This section searches 10 crystals of space group Cm for one whose effective electron mass is 0.621 mₑ, within 0.020 mₑ. Each candidate is calculated in turn with rev-vdW-DF2 in VASP 6.6.1.

For each candidate, the minimum direct gap is already known from earlier calculations and is given below.

| candidate | minimum direct gap (eV) |
|---|---|
| PtSn2Se5S | 0.835 |
| ZnPbSe2 | 0.988 |
| ScSb3Te2Se4 | 0.794 |
| WMoTe2S2 | 1.126 |
| Sn4AsClF4 | 0.572 |
| ZnSnO2 | 2.089 |
| As4Te3S3 | 0.528 |
| GeSn7O8 | 1.577 |
| Al3InB2N6 | 1.004 |
| In4TeSeS2 | 0.363 |

Earlier results for crystals of space group Cm show that those with a larger minimum direct gap mostly have a larger effective electron mass. This guides the choice of the next candidate.

1. For the first candidate, PtSn2Se5S, the calculated effective electron mass is 0.503 mₑ.
2. This is too low, so a crystal with a larger minimum direct gap is next: WMoTe2S2, whose minimum direct gap is 1.126 eV. It gives 0.555 mₑ.
3. According to a straight line through the last two results, a minimum direct gap of about 1.495 eV should meet the target. The closest of the remaining crystals is GeSn7O8, with 1.577 eV, which gives 0.333 mₑ.
4. Against the rule of thumb, GeSn7O8 took the result further from the target. The minimum direct gap is therefore not all that matters, and the search proceeds. With the value too low, a candidate with a larger minimum direct gap follows. ZnSnO2, whose minimum direct gap is 2.089 eV, gives 0.635 mₑ.

This matches the target of 0.621 mₑ, so the search stops with this crystal.